## Zn4CdSe5 (I-4m2): determination of the biaxial strain in the (001) plane required for a specified density

The task is to find the biaxial strain in the (001) plane at which the density of Zn4CdSe5 (I-4m2) reaches 5.245 g/cm³, to within 0.010 g/cm³. Calculations with PET-MAD-S 1.6 in UPET 0.3.1 are used to answer it. Calculations can only be run at the following settings: -2.4, -1.2, 0, +1.2 and +2.4 %.

We began at 0 %, which gives 5.351 g/cm³.
The result stands too high, and stretching a crystal usually lowers its density. On that basis +1.2 % is chosen next and gives 5.297 g/cm³.
On a linear estimate the target lies at roughly +2.4 %, so the next run was at +2.4 %. It gives 5.248 g/cm³.
The value falls within tolerance, which concludes the search after three runs.

The runs described above are listed below in the order in which they were carried out.

| strain (%) | density (g/cm³) |
|---|---|
| 0 | 5.351 |
| 1.2 | 5.297 |
| 2.4 | 5.248 |